**Biaxial strain in the (100) plane as a route to a target mean nearest-neighbour distance in BaCaMg2Zn2 (Amm2)**

Task: find the biaxial strain in the (100) plane that gives BaCaMg2Zn2 (Amm2) a mean nearest-neighbour distance of 3.045 Å, within 0.001 Å. The answer comes from MACE-MPA-0 calculations done in MACE 0.3.16. Runs can only be done at -1, 0, +1 and +2 %.

Starting at 0 %, the calculation gives 3.062 Å.

The result is too high, but a single run does not show the direction. The next run, at +2 %, gives 3.045 Å. This is within the tolerance. The search is complete.